This section follows a search through 10 crystals that contain chlorine for a band gap of 6.8 eV, with a tolerance of 0.2 eV, where each candidate was calculated in turn with r2SCAN in VASP 6.6.1.

For every candidate, the table below gives the mean atomic mass, which was known beforehand.

\begin{tabular}{lr}
\hline
candidate & mean atomic mass (u) \\
\hline
CsGeI2Cl (P4/mmm) & 99 \\
La5Sn3Cl (P6\_3/mcm) & 121 \\
Rb2YAgCl6 (Fm-3m) & 58 \\
Cs2SiCl3F3 (Fmm2) & 51 \\
Rb2InAgCl6 (Fm-3m) & 61 \\
MgH4Cl2O2 (C2/m) & 15 \\
ZrPtP2Cl2 (P2/m) & 70 \\
NaLi3Cl4 (Pm-3m) & 23 \\
Na3LiCl4 (Pm-3m) & 27 \\
KClO3 (Pnma) & 25 \\
\hline
\end{tabular}

Earlier results for crystals that contain chlorine show that those with a higher mean atomic mass mostly have a smaller band gap, and this guided the choice of candidates.

Starting with CsGeI2Cl, the calculation yields 0.6 eV. The value is too low, which points to a crystal with a lower mean atomic mass, and NaLi3Cl4, whose mean atomic mass is 23 u, yields 6.9 eV. This crystal meets the target within the tolerance and ends the search.